The aim is to locate the pressure for which NaH2ClO (Cmcm) has a minimum direct gap of 6.98 eV, accurate to 0.03 eV, and GPAW calculations at the HSE06@PBE level serve this purpose. The geometries entering these calculations stem from an earlier relaxation with PBEsol. Only the settings 0, 1.5, 3 and 4.5 GPa are accessible to the calculations, which restricts the comparison to these points.

Starting at 3 GPa, one obtains 7.04 eV.

This value is too high, and since a single run cannot show which direction to take, a second run is made at 4.5 GPa, giving 7.19 eV.

Since the last step led away from the target, the calculation is placed on the other side at 1.5 GPa and returns 6.87 eV.

The search thus closed without success. Between the adjacent settings 1.5 GPa and 3 GPa the result passes through the target of 6.98 eV, yet neither of them lies within the tolerance. The nearer is 3 GPa, which gives 7.04 eV, and linear interpolation between the two results points to a setting of about 2.5 GPa.